## Finding the biaxial strain in the (001) plane that gives CuH4C5SN3 (P2_1) the strain normal to the plane we want

Our task is to find the biaxial strain in the (001) plane at which CuH4C5SN3 (P2_1) has a strain normal to the plane of 0.64 %, within 0.10 %. We shall do this by running PBE+D3(BJ) calculations in VASP 6.6.1. Only the following settings are available for the runs: -1, -0.5, +0.5 and +1 %.

Our first calculation is at +1 %. The result is -1.03 %.

At the moment the value is too low. It helps to recall that a crystal that is stretched in a plane usually gets thinner across it. Following this, we choose +0.5 %, and the result is -0.60 %.

Fitting a straight line to the last two runs puts the target at about -0.94 %. Running at the nearest available setting, -1 %, we obtain 1.26 %.

The last two runs define a straight line, which crosses the target near -0.50 %. The closest setting on offer is -0.5 %. It gives 0.62 %.

The result is close enough to the target value of 0.64 %, so no further runs are needed.